I ask at which pressure the change in volume per atom of MgAg (CsCl type) reaches −8.938 %, within 0.900 %, and answer this with PBE+D3 calculations in CP2K. For this question I was limited to 4, 8, 12 and 16 GPa.

The initial run at 8 GPa gives a value of −10.915 %. The value so far falls short of the target. To find the right direction, I make a second run at 12 GPa and find −14.505 %.

Drawing a straight line through the two most recent results, I place the target at about 5.8 GPa. The calculation at 4 GPa, the closest setting available, yields −6.319 %. I end this search without a suitable setting. The target of −8.938 % falls between the results of the neighbouring settings 4 GPa and 8 GPa, and both lie outside the tolerance. The better of them is 8 GPa, giving −10.915 %. A straight-line estimate between them puts the target near 6.3 GPa.